We seek the strain along [100] under uniaxial stress at which Sn8Te2Se3S3 (Pm) has a transverse strain of 0.92 %. A deviation of 0.09 % is accepted. The transverse strain is calculated with rev-vdW-DF2, using VASP 6.6.1. Runs are possible at -3, -1.5, +1.5 and +3 %, and at no other setting.

The first setting is -1.5 %. It gives 0.44 %. The current value is too low. We recall that a crystal that is stretched in one direction usually shrinks across it. This points to -3 % as the next setting, and the calculation gives 0.92 %. The result is close enough to 0.92 %. The search is complete after two runs.